Crystals that contain arsenic: screening for a given band gap

This page records a search among 10 crystals that contain arsenic for a band gap of 2.171 eV (tolerance 0.080 eV). Calculations were done one by one with HSE06@PBE in GPAW 26.7.0. Structure relaxation was done earlier with PBEsol, and I kept those structures here. This table gives the mean atomic mass of each candidate, known before the search.

| candidate | mean atomic mass (u) |
|---|---|
| B3AsP2 (I-4m2) | 28.22 |
| Ba3As2O8 (R-3m) | 53.06 |
| Al4Sb2AsP (Pmm2) | 57.17 |
| Al3InAs2P2 (C2) | 50.94 |
| SbAsO4 (I4_1/a) | 43.45 |
| BaSrCd4As4 (C2/m) | 97.43 |
| Al2GaIn3As4P2 (Pm) | 69.15 |
| ZnSiAs2 (I-42d) | 60.83 |
| Al4In6SbAs8P (P1) | 77.45 |
| Ga6AsP5 (P-4m2) | 54.01 |

For crystals that contain arsenic, earlier results point to a pattern: a higher mean atomic mass usually comes with a smaller band gap. That is what I went by here.

1. I began with Al4Sb2AsP and got 1.264 eV.
2. Since the result is below the target, I picked SbAsO4, with a lower mean atomic mass of 43.45 u. Its result is 3.164 eV.
3. The linear estimate from the last two points gives a mean atomic mass of about 50.62 u. Of the remaining crystals, Al3InAs2P2 comes closest at 50.94 u, with 2.210 eV.

This is the crystal I was looking for, so the search ends here.